### GaAlAs2 (Cm): finding the biaxial strain in the (001) plane that gives a chosen mean nearest-neighbour distance

At what biaxial strain in the (001) plane does the mean nearest-neighbour distance of GaAlAs2 (Cm) reach 2.458 Å, within 0.001 Å? Calculations with PBEsol in GPAW answer this question. Calculations can be run only at the settings -1, 0, +1 and +2 %.

We begin at +1 %. The result is 2.464 Å.

The value so far is too high. It is known that stretching a crystal usually moves its atoms apart. The next setting is therefore 0 %, on the side this points to. It gives 2.458 Å.

The tolerance is satisfied. The search therefore ends.